Target band gap of Y3GeN3O2 (Fmm2) and the corresponding biaxial strain in the (001) plane

This memo sets out a search for the biaxial strain in the (001) plane giving Y3GeN3O2 (Fmm2) a band gap of 2.102 eV within 0.010 eV, using LDA calculations in CP2K 2026.2. The geometries used here are those obtained from an earlier relaxation with r2SCAN. The settings that can be calculated are -0.75, 0, +0.75 and +1.5 %. Values in between cannot be run.

At 0 % the result is 2.137 eV. This is too high, and a single run does not show which way to go, so a second run was made at -0.75 %. It gives 2.074 eV. Neither -0.75 % nor 0 % gives a result within tolerance, although the target of 2.102 eV lies between them and no setting sits between the two. The closer of the pair is -0.75 %, with 2.074 eV. Interpolating linearly gives an estimate of about -0.42 %.